Goal: a band gap of 2.67 eV, within 0.10 eV, among 11 crystals of two elements. Candidates are calculated singly with PBE+D3 in VASP 6.6.1. The structures used here come from an earlier relaxation with PBE+D3(BJ).

The following table gives the known mean atomic mass for every candidate.

\begin{tabular}{lrr}
\hline
candidate & structure & mean atomic mass (u) \\
\hline
InTe & R3m & 121 \\
InSe & C2/m & 97 \\
In2Te3 & R-3m & 122 \\
Sb2Te3 & R-3m & 125 \\
CaCl2 & CdI2 type & 37 \\
GeO2 & I4/m & 35 \\
GaSe & P-6m2 & 74 \\
Bi2S & P-3m1 & 150 \\
GeSe2 & CdI2 type & 77 \\
InP & P4/nmm & 73 \\
GaS & P6\_3mc & 51 \\
\hline
\end{tabular}

For crystals of two elements, earlier results link mean atomic mass and band gap: where the mean atomic mass is higher, the band gap is mostly smaller. This trend guides the choice.

1. Starting with InTe, the band gap comes out as 0.23 eV.
2. The result is too low. With a lower mean atomic mass of 73 u, InP is next and gives 0.00 eV.
3. Against the rule of thumb, InP moved the value away from the target. The mean atomic mass alone does not decide the outcome. To bring the value up, we pick GeO2, whose mean atomic mass of 35 u is lower. This yields 2.72 eV.

That meets the tolerance. The search ends here after three runs.